A target transverse speed of sound among crystals of space group P3m1 that contain carbon

This search goes through 13 crystals of space group P3m1 that contain carbon to find a transverse speed of sound of 2.84 km/s, within 0.10 km/s. One candidate is calculated at a time, using SevenNet-0 in SevenNet.

Known values of the mean nearest-neighbour distance, from earlier calculations, are listed for each candidate below.

| candidate | mean nearest-neighbour distance (Å) |
|---|---|
| HfNb2CN2 | 2.23 |
| TaVC | 2.09 |
| Li3LaSeC | 2.37 |
| VSiC2 | 1.90 |
| HfTa2CN2 | 2.20 |
| TiWC | 2.11 |
| Nb2WCN2 | 2.22 |
| Si7GeC8 | 1.90 |
| CdSiCS | 2.09 |
| Si7PbC8 | 1.92 |
| TiMoC | 2.10 |
| NbMo2CN2 | 2.17 |
| Si7SnC8 | 1.91 |

For crystals of space group P3m1 that contain carbon, earlier results show that the transverse speed of sound is mostly lower where the mean nearest-neighbour distance is larger. This helps in choosing which candidate to try.

CdSiCS is calculated first. The result is 3.25 km/s. That is too high, so the next candidate has a larger mean nearest-neighbour distance: NbMo2CN2, with 2.17 Å. It gives 3.56 km/s. For NbMo2CN2 the value went the wrong way, contrary to the rule of thumb. The mean nearest-neighbour distance alone does not decide the outcome, and the search continues. Since the value is too high, HfNb2CN2 is chosen next for its larger mean nearest-neighbour distance, 2.23 Å. It gives 3.15 km/s. Too high. The search moves to a larger mean nearest-neighbour distance and takes Li3LaSeC (2.37 Å). Its result is 2.89 km/s. This is the crystal the search was aiming for.